### In search of the right biaxial strain in the (0001) plane: the minimum direct gap of AlGaCu2O4 (P-3m1)

Calculations with PBEsol, performed in GPAW, are used to locate the biaxial strain in the (0001) plane at which AlGaCu2O4 (P-3m1) has a minimum direct gap of 1.932 eV, within 0.007 eV. Calculations are available only at the following settings: 0, +1, +2 and +3 %.

The first run, at 0 %, gives 1.969 eV.

With the extreme setting of the first run giving too high a result, every remaining candidate lay on a single side of it. Of these, +1 % was tried next, and the calculation returned 1.928 eV.

The result falls within the tolerance, which concludes the search.